Out of 8 crystals that contain chromium, we want one whose elastic constant C11 comes to 351 GPa, with a tolerance of 20 GPa. The elastic constant C11 is computed with PET-OMat-S in UPET 0.3.1, one candidate after another. Here are the mean nearest-neighbour distances of the candidates, all from earlier calculations.

| candidate | structure | mean nearest-neighbour distance (Å) |
|---|---|---|
| KCrSeS | R3m | 2.662 |
| ZrCrCN | P4/mmm | 2.172 |
| Cr5NiTe6 | P-3m1 | 2.803 |
| CrWN | P4/nmm | 2.068 |
| Cr3W2N5 | P-6m2 | 2.103 |
| CrTeO6 | P4mm | 1.784 |
| Cr2W3MoN6 | R3 | 2.119 |
| NbCrRu4N6 | P-3m1 | 2.096 |

Earlier results for crystals that contain chromium show that those with a larger mean nearest-neighbour distance mostly have a lower elastic constant C11. We use this to guide the choice. First we calculate NbCrRu4N6 and get 445 GPa. Since the result is too high, the next candidate should have a larger mean nearest-neighbour distance. We take ZrCrCN (2.172 Å) and get 360 GPa. This is the one we were looking for, found after two runs.